We search 12 films that contain indium for an electron affinity of 3.58 eV, allowing 0.04 eV. The candidates are calculated one after another with r2SCAN, using the unnamed code. The geometry of each crystal was taken from a previous relaxation with PBE. The table below lists the band gap of every candidate, taken from earlier calculations.

```
candidate          crystal structure    film  band gap (eV)
Al3InSb2P2(010)                   Cm   6.3 Å          0.577
Ga3InN4(010)                      Cm   8.3 Å          1.351
Ga2InSbAs2(11-20)               P3m1   6.4 Å          0.614
Ga5InAs3P3(10-10)               P31m  12.0 Å          1.533
GaInSe3(11-20)                   R3c   6.8 Å          1.045
In5As4N(11-20)                   R3m   6.3 Å          0.689
GaIn4Sb5(11-20)                  R3m   9.3 Å          0.902
In2SbP(11-20)                   P3m1   4.4 Å          1.874
GaIn4Bi5(100)                  I-4m2   4.8 Å          0.703
In2AsP(11-20)                    R3m   6.4 Å          0.865
GaInAsN(11-20)                   R3m   7.4 Å          0.261
In5As2P3(010)                     Cm   8.6 Å          1.343
```

For films that contain indium, earlier results show that band gap and electron affinity mostly move in opposite directions: a larger band gap usually means a smaller electron affinity. The choice follows from this.

Our first choice is In5As4N(11-20), and its electron affinity is 4.42 eV. Since the value is too high, we choose Ga5InAs3P3(10-10), whose band gap is larger, at 1.533 eV. Its result is 3.87 eV. This is too high, so the next candidate should have a larger band gap: In2SbP(11-20), with 1.874 eV. It gives 3.58 eV. This is the crystal we were looking for, so the search ends here.